A target work function among films that contain tellurium

This section searches 8 films that contain tellurium for one with a work function of 5.047 eV, to within 0.050 eV. Candidates are calculated one at a time with PBE in VASP 6.6.1. Earlier calculations provide the mean nearest-neighbour distance of each candidate, and the table below summarises them.

```
candidate        crystal structure                     film  mean nearest-neighbour distance (Å)
ZrTe(11-20)                WC type                   15.2 Å                                 2.91
GeSnSb2Te5(010)                 Cm                    9.3 Å                                 2.89
HfWTe8(100)                   P422                    6.6 Å                                 2.85
Na6SiTe(11-20)               P-6m2                   13.3 Å                                 3.01
CrGeTe2(10-10)               P-3m1                   14.4 Å                                 2.83
CrNiTe2(010)                  Imm2                    5.7 Å                                 2.65
PdTe2(10-10)                     –  11 Å, Te at the surface                                 2.68
PtTeS(11-20)                  P3m1                    7.7 Å                                 2.44
```

Among films that contain tellurium, earlier results show that those with a larger mean nearest-neighbour distance mostly have a smaller work function. This trend guided the choice of candidates. As a starting point, CrNiTe2(010) is calculated, giving a work function of 4.683 eV. As this is below the target, the next candidate is PtTeS(11-20), whose mean nearest-neighbour distance of 2.44 Å is smaller. Its calculation yields 5.034 eV. Since this lies within the tolerance, the crystal in question is the one sought, and the search stops after two runs.